**GaCuSeS (Cc): thickness of a film with (010) faces required for a target electron affinity**

At what thickness of a film with (010) faces does the electron affinity of GaCuSeS (Cc) come to 4.439 eV, within 0.030 eV? This is settled by calculations with LDA in CP2K 2026.2. Before these calculations, the structures were relaxed with PBEsol. Calculations are available only at 3.8, 7.7, 11.5 and 15.4 Å.

At 7.7 Å, the first run yields 4.192 eV. The value is too low, but one run cannot show the direction. A second run at 11.5 Å gives 4.341 eV. The step moved toward the target without reaching it. Going further, to 15.4 Å, gives 4.433 eV. This lies within the tolerance, and the search ends after three runs.